Selecting one of the crystals that contain rhodium by its density of states near the Fermi level

Among 12 crystals that contain rhodium, one was sought whose density of states near the Fermi level came to 0.37 states/eV per atom, to within 0.03 states/eV per atom. The candidates were calculated one by one with optB86b-vdW, using VASP.

Earlier calculations had already given the mean nearest-neighbour distance for every candidate. These values are collected below.

| candidate | structure | mean nearest-neighbour distance (Å) |
|---|---|---|
| Al2RhOs | Heusler | 2.5962 |
| Al5RhMo2 | P4/mmm | 2.7022 |
| AlRh7 | Fm-3m | 2.6859 |
| LiAl2Rh | Heusler | 2.6049 |
| Rh2Sb | antifluorite | 2.6001 |
| RhRu | R-3m | 2.6761 |
| Rh2As | antifluorite | 2.4720 |
| AlRh | P3m1 | 2.4904 |
| BaRh2As2 | I4/mmm | 2.6472 |
| Al2CuRh3 | P4/mmm | 2.5514 |
| Al5RhW2 | P4/mmm | 2.7003 |
| RhRu3 | Cu3Au type | 2.6806 |

The selection was guided by earlier results for crystals that contain rhodium, in which the density of states near the Fermi level was mostly higher where the mean nearest-neighbour distance was larger.

1. The first crystal calculated was Al2RhOs. Its density of states near the Fermi level came out at 0.31 states/eV per atom.
2. Since the result was too low, the search moved to LiAl2Rh, a crystal with a larger mean nearest-neighbour distance of 2.6049 Å. Its value was 0.37 states/eV per atom.

With this, the crystal in question had been found, and the search concluded.